Which of these 11 crystals that contain gold comes to an effective electron mass of 0.35 mₑ, within 0.05 mₑ? Each is calculated in turn with PBEsol using Quantum ESPRESSO.

Earlier calculations give the band gap of each candidate:

| candidate | structure | band gap (eV) |
|---|---|---|
| AlAuO3 | C2/c | 1.272 |
| Cs3AuTe | P6_3/mmc | 2.003 |
| Sr2AgAuO4 | C2/m | 1.470 |
| Cs2AgAuCl6 | I4/mmm | 0.442 |
| Rb2NaAuO | P4/mmm | 0.578 |
| Cs2Au2I5Cl | I4mm | 0.410 |
| AlGaAu2S4 | I-4 | 0.306 |
| KAu3Se2 | P-3m1 | 0.822 |
| K2AuAs | Cmcm | 0.929 |
| Al2AgAuO4 | C2/m | 1.018 |
| SrCaAu4O8 | I-4 | 1.640 |

Within crystals that contain gold, earlier results link a larger band gap to a larger effective electron mass in most cases. This points the search to the next candidate. Starting with Cs3AuTe, we obtain an effective electron mass of 0.58 mₑ. This is too high, so a crystal with a smaller band gap is next: SrCaAu4O8, with 1.640 eV. It gives 2.08 mₑ. Contrary to the expectation from its band gap, SrCaAu4O8 is further from the target. We continue with this in mind. To lower the result, we choose AlGaAu2S4, whose band gap of 0.306 eV is smaller. The calculation gives 0.08 mₑ. Based on a straight line through the last two values, the target lies at a band gap of approximately 0.486 eV. The closest candidate not yet calculated is Cs2AgAuCl6, at 0.442 eV, and its result is 0.26 mₑ. A straight line through the last two results puts the target at a band gap of about 0.510 eV. Of the remaining candidates, Rb2NaAuO comes nearest, with 0.578 eV, and it gives 0.33 mₑ. With a value this close to the target of 0.35 mₑ, this crystal is the answer, found after five runs.